To find where the lattice parameter a of LiCl (rock salt) comes to 5.445 Å, within 0.020 Å, we vary the share of Li replaced by Ag and calculate each setting with PBEsol in VASP. We can compute the crystal only at 0, 25, 50, 75 and 100 %.

We start at 0 % and obtain 5.061 Å. The search starts at an extreme setting, and the value there is too low. That leaves only one direction to go. Setting 50 % comes next and yields 5.340 Å. A straight line through the last two runs reaches the target at about 69 %. The nearest available setting is 75 %, and it gives 5.402 Å. A linear estimate places the target around 92 %. We take the nearest setting, 100 %, and obtain 5.444 Å. This result lies close enough to the target of 5.445 Å, and the search ends after four runs.